Calculations with PBEsol in GPAW 26.7.0 are used to find the biaxial strain in the (001) plane at which NbTl3Se2S2 (Fmm2) has a minimum direct gap of 1.259 eV. A deviation of up to 0.010 eV is accepted. A run can be set up at -3.6, -2.4, -1.2 and 0 %, but not at any other setting.

A first run at 0 % gives 1.494 eV. The result of the first run, taken at an end of the available settings, is too high. This leaves the settings on one side only. With -2.4 %, the calculation gives 1.339 eV. A straight line through the last two runs reaches the target at about -3.6 %. The nearest available setting is -3.6 %, which gives 1.262 eV. This is within the tolerance, and the search ends after three runs.